Target: a pressure of -1.2 GPa for Ag (fcc), within 0.3 GPa. Variable: biaxial strain in the plane normal to [001]. Method: r2SCAN in the unnamed plane-wave code. Runs are available only at -4.84, -2.4, -1.8, -1.12, +1.43 and +4.88 %.

Run 1 at -4.84 % yields 4.1 GPa. The result so far is too high, and stretching a crystal lowers the pressure in it. This points to -2.4 %, which gives 1.4 GPa. By a linear estimate the target lies at about -0.05 %. The next run is at the nearest available setting, -1.12 %: 0.7 GPa. The last two runs, joined by a straight line, put the target near +2.35 %. The run at +1.43 %, the closest setting available, gives -0.6 GPa. The value moved toward the target without reaching it, so the next run goes further, to +4.88 %. It gives -1.3 GPa. The target was -1.2 GPa. This result is within tolerance, and the search stops here.